The pressure at which the density of Hf2SnO6 (P-3m1) reaches 10.012 g/cm³, within 0.020 g/cm³, is sought. It is determined by calculations with PET-MAD-S 1.6+D3(BJ) in UPET. No settings other than 0, 2.5, 5, 7.5 and 10 GPa are available for runs.

The first run, at 10 GPa, gives 10.192 g/cm³. Because pressure raises the density, a value that is too high indicates on which side the search should continue. Accordingly, 5 GPa is tried next, and 10.022 g/cm³ is obtained. The tolerance is met, and no further runs are needed. In all, two runs were made.